r2SCAN calculations in VASP are used to find the pressure that gives Si3Ge3PbC (R3m) a lattice parameter a of 7.4649 Å. A result within 0.0080 Å counts as a match. No setting other than 0, 1.5, 3 and 6 GPa is open for a run.

First run: 7.6212 Å at 0 GPa. The last result was too high. The choice of the next setting follows from the fact that pressure usually shortens the lattice parameters. That setting is 1.5 GPa. It yields 7.5771 Å.

A linear estimate from the last two runs puts the target near 5.3 GPa. The run is made at 6 GPa, the closest available setting. The result is 7.4649 Å. That is within the allowed distance from 7.4649 Å. The search is complete.